**Tuning the transverse strain of LiMg2 (P6_3/mmc) by strain along [0001] under uniaxial stress**

We determine the strain along [0001] under uniaxial stress at which the transverse strain of LiMg2 (P6_3/mmc) reaches −0.173 %, within 0.030 %, using MEAM calculations in LAMMPS. Calculations are available only at -2, -1, +1 and +2 %.

We begin at −2 %, which gives 0.288 %. The value so far is too high. Since a crystal that is stretched in one direction usually shrinks across it, the next run used −1 %, which gave 0.144 %. A straight line through the two most recent points meets the target near +1.2 %. The run at +1 %, the nearest possible setting, yields −0.153 %. With this, the search for −0.173 % is complete after three runs.